### Finding the thickness of a film with (100) faces that gives VO2 (P4_2/mnm) its wanted surface energy

The task: find the thickness of a film with (100) faces that gives VO2 (P4_2/mnm) a surface energy of 1.097 J/m², within 0.010 J/m². We use LDA in VASP 6.6.1. Only the settings 4.5, 6.8, 9.1 and 11.3 Å are available for a run, and the search stays within them.

We start at 11.3 Å and obtain 0.989 J/m². The search starts at the end of the available range, but the value there is too low. As a result, every remaining candidate lies on one side, and 9.1 Å comes next. It yields 1.009 J/m².

The last step goes the right way but not far enough, so we move on to 6.8 Å. It gives 1.092 J/m². The result falls within the tolerance, which completes the search.